## Determination of the strain along [1-100] under uniaxial stress at which TiTaC2 (R-3m) attains a specified density

This entry determines, by calculations with PBE in VASP 6.6.1, the strain along [1-100] under uniaxial stress that brings the density of TiTaC2 (R-3m) to 9.845 g/cm³ within 0.010 g/cm³. Calculations are available at the following settings only: -2.4, -1.2, 0, +1.2 and +2.4 %.

The first calculation, at -2.4 %, yields 9.914 g/cm³. It is known that stretching a crystal usually lowers its density. With the current value too high, the appropriate next setting is therefore -1.2 %, giving 9.847 g/cm³. That result lies within the tolerance, and the search is complete.